Screening crystals that contain zirconium for a chosen volume per atom

Let's find a crystal among 14 crystals that contain zirconium whose volume per atom is 13.0 Å³, within 0.3 Å³. We run MACE 0.3.16 with MACE-MPA-0 on one candidate at a time. The mean atomic mass is known for each crystal on the list:

<table>
<tr><th>candidate</th><th>structure</th><th>mean atomic mass (u)</th></tr>
<tr><td>Ba2ZrTaO6</td><td>Fm-3m</td><td>64.3</td></tr>
<tr><td>Zr3CN2</td><td>I4/mmm</td><td>52.3</td></tr>
<tr><td>Zr4C3</td><td>R-3m</td><td>57.3</td></tr>
<tr><td>ZrHfO4</td><td>P4/mmm</td><td>55.6</td></tr>
<tr><td>ZrHfTiNbO8</td><td>Pmmm</td><td>44.9</td></tr>
<tr><td>ZrPbS3</td><td>P4mm</td><td>78.9</td></tr>
<tr><td>Zr3C2N</td><td>P-31m</td><td>52.0</td></tr>
<tr><td>Zr2InNiAu</td><td>Cmmm</td><td>110.6</td></tr>
<tr><td>ZrTaC2</td><td>P4/mmm</td><td>74.0</td></tr>
<tr><td>ZrPdSi</td><td>P-62m</td><td>75.2</td></tr>
<tr><td>SrZr3Pb2O9</td><td>Amm2</td><td>61.3</td></tr>
<tr><td>Sc2ZrCoO6</td><td>Fm-3m</td><td>33.6</td></tr>
<tr><td>ZrHf2GeO8</td><td>C2/m</td><td>54.1</td></tr>
<tr><td>Ba4Zr5SnO15</td><td>Cmmm</td><td>54.6</td></tr>
</table>

Earlier results give a useful rule for crystals that contain zirconium: where the mean atomic mass is higher, the volume per atom is mostly larger as well. We let this guide the choice. Starting with ZrPbS3, the volume per atom is 26.9 Å³. The result exceeds the target. The next choice, Sc2ZrCoO6, has a lower mean atomic mass of 33.6 u and gives 11.9 Å³. Linearly, the last two results point to a mean atomic mass near 36.9 u. The closest candidate still open is ZrHfTiNbO8 at 44.9 u, which gives 12.3 Å³. From the last two results, a straight line says we need a mean atomic mass of roughly 64.7 u. Among the remaining crystals, Ba2ZrTaO6 is nearest with 64.3 u. Its result is 14.8 Å³. If we draw a straight line through the last two points, the target sits near a mean atomic mass of 50.3 u. The nearest remaining candidate is Zr3C2N, at 52.0 u, which gives 12.8 Å³. That matches the target of 13.0 Å³, and we can stop after five runs.